The question is at which share of N replaced by As the volume per atom of GaInN2 (Pmc2_1) reaches 23.69 Å³, within 0.70 Å³, and PBEsol calculations in the unnamed plane-wave code are used to find it. The choice is restricted to 0, 25, 50, 75 and 100 %, since those are the only settings at which runs can be made.

The first run, at 75 %, gives 21.81 Å³. This falls short of the target, but one point alone does not tell the direction, so the next run is at 50 %. It gives 18.55 Å³. A straight line through the last two runs reaches the target at about 89 %. The nearest available setting is 100 %, which gives 25.30 Å³. No available setting hits the target. The neighbouring settings 75 % and 100 % bracket 23.69 Å³, yet both miss it by more than the tolerance, with 100 % coming closest at 25.30 Å³. Interpolating linearly between them puts the target at roughly 88 %.